The target for MgZn2CdS4 (R3m) is an electron affinity of 3.460 eV, within 0.020 eV. The setting to find is the thickness of a film with (11-20) faces, and PBEsol calculations in VASP are used for it. Only a fixed set of settings can be run here: 3.9, 5.9, 7.8 and 9.8 Å.

We start at 9.8 Å and get 3.761 eV. We started at the end of the range, and the result came out too high. That leaves settings on one side only. Next is 5.9 Å, which gives 3.598 eV. Closer, but not there yet. We continue to 3.9 Å and get 3.447 eV. Close enough to the target of 3.460 eV. The search ends after three runs.